Among 8 crystals of space group C2 that contain antimony, one with a mean nearest-neighbour distance of 2.8086 Å (tolerance 0.0200 Å) is sought. Each candidate is calculated in turn with PBEsol in VASP 6.6.1. The table gives the known mean atomic mass for every candidate.

```
candidate       mean atomic mass (u)
Al2Ga2SbAs2P                      62
BiSbTe3                          143
BiSbSe3                          114
BiSbS3                            85
Al2Ga3InSb4As2                    85
Al2In2SbAs3                       79
Ag2BiSbO4                         76
Al3Ga2Sb5                         83
```

For crystals of space group C2 that contain antimony, earlier results link a higher mean atomic mass mostly to a larger mean nearest-neighbour distance. The next candidate is picked accordingly.

First: Al2Ga2SbAs2P, giving 2.4381 Å. Below the target, so a higher mean atomic mass is needed: BiSbS3, at 85 u, gives 2.5633 Å. Too low. Next is BiSbSe3, whose mean atomic mass is higher (114 u). Result: 2.7173 Å. The result is too low. BiSbTe3, with the higher mean atomic mass of 143 u, follows and gives 2.9368 Å. No remaining candidate lies in the required mean atomic mass window of 114 u to 143 u, which follows from the results and the rule that guided the search. The search therefore stops here, after four runs. Closest was BiSbSe3, at 2.7173 Å.